For TeBr2 (rutile), we look for the pressure that brings the lattice parameter c to 3.788 Å, allowing a deviation of 0.010 Å, and we do so by running rev-vdW-DF2 calculations in VASP. Here the choice is limited: a run can be performed at 0, 1, 2 and 4 GPa, and at no other setting.

Starting at 2 GPa, we obtain 3.727 Å. We know that pressure usually shortens the lattice parameters. With the current value too low, this points us toward 1 GPa, and the run there gives 3.791 Å. This meets the target of 3.788 Å within the tolerance, which brings the search to an end.